Task: among 13 crystals with the Heusler structure, find one with a bulk modulus of 97 GPa ± 8 GPa. Candidates are calculated one by one with PBE in Quantum ESPRESSO.

The mean nearest-neighbour distance of each candidate, taken from earlier calculations, is listed below.

```
candidate  mean nearest-neighbour distance (Å)
Y2ZnCu                                    3.05
Ta2OsMo                                   2.77
Ta2OsW                                    2.78
TiBeCo2                                   2.42
TiNbRu2                                   2.71
Al2NiW                                    2.63
LiIn2Pd                                   2.87
Al2NiRu                                   2.55
MgCdAg2                                   2.91
TiCo2Sn                                   2.64
Sc2CuAg                                   2.90
ZrCu2Au                                   2.73
LiIn2Rh                                   2.82
```

Earlier results for crystals with the Heusler structure show that those with a larger mean nearest-neighbour distance mostly have a lower bulk modulus. This trend, which holds for crystals with the Heusler structure, was used to guide the choice. Starting with LiIn2Pd, a bulk modulus of 68 GPa is obtained. Too low. Next is Ta2OsW, whose mean nearest-neighbour distance is smaller (2.78 Å). Result: 273 GPa. This is too high, so a crystal with a larger mean nearest-neighbour distance is taken next: LiIn2Rh, with 2.82 Å. It gives 91 GPa. This matches the target within the tolerance, and the search ends with this crystal.